For Ti2MoN3 (P-3m1), we look for the pressure that brings the volume per atom to 9.39 Å³, to within 0.03 Å³, using PBEsol calculations in Quantum ESPRESSO. For this, the options are 0, 5, 10 and 20 GPa, with nothing outside that list.

First up is 0 GPa, giving 9.45 Å³.
10 GPa comes next, because the value is too high and pressure lowers the volume per atom. This run gives 9.18 Å³.
The results at 0 GPa and 10 GPa bracket the target. A run at 5 GPa, between them, gives 9.31 Å³.
No setting hits the target. 0 GPa and 5 GPa are neighbouring settings whose results bracket 9.39 Å³, but neither is within tolerance. The closer one is 0 GPa, at 9.45 Å³, and a straight line between the two results crosses 9.39 Å³ at about 2.1 GPa.